# Picking one of the crystals that contain aluminium by its mean nearest-neighbour distance

The question here is which of 13 crystals that contain aluminium has a mean nearest-neighbour distance of 2.7884 Å, within 0.0300 Å. The mean nearest-neighbour distance is calculated with PBEsol in VASP, one candidate at a time.

We already know the mean atomic mass of all the candidates. They are listed here:

| candidate | structure | mean atomic mass (u) |
|---|---|---|
| AlIn2Sb2As | F222 | 95.8 |
| AlGaSbP | P3m1 | 62.4 |
| AlGaSbP3 | Imm2 | 51.9 |
| Mg4AlInB12 | Immm | 20.5 |
| ZrTiAl6 | P4/nmm | 37.6 |
| Al4CoPt3 | R3 | 94.0 |
| Rb4AlGa3O8 | P-4m2 | 44.1 |
| Al4Sb2AsP | I-4 | 57.2 |
| Al2In2BiP3 | Pm | 73.2 |
| Nb12Al3In | Pmmm | 81.9 |
| TaAl3Cu2 | P4mm | 64.8 |
| AlGaO3 | Pm | 28.9 |
| BaAl2RuO6 | R32 | 38.8 |

What helps here is that, for crystals that contain aluminium, earlier results show a higher mean atomic mass mostly going with a larger mean nearest-neighbour distance. I picked candidates on that basis.

The first calculation, for BaAl2RuO6, gave 1.9358 Å. Since the result is below the target, I moved to a higher mean atomic mass and took AlIn2Sb2As (95.8 u), which gave 2.7877 Å. That matches the target of 2.7884 Å within the tolerance, so this is the crystal I was looking for. It took two runs to find it.